The task is to find the pressure at which GaInTe2 (I222) has a lattice parameter b of 8.205 Å, within 0.010 Å. The runs use r2SCAN+rVV10 in the unnamed plane-wave code. At settings other than 0, 0.5, 1 and 2 GPa, no runs are possible.

To begin, 0 GPa is tried, giving 8.262 Å. Next step: 0.5 GPa, chosen because the value is too high and pressure usually shortens the lattice parameters. This run gives 8.207 Å. Here the result meets the target of 8.205 Å within the tolerance, and the search is finished.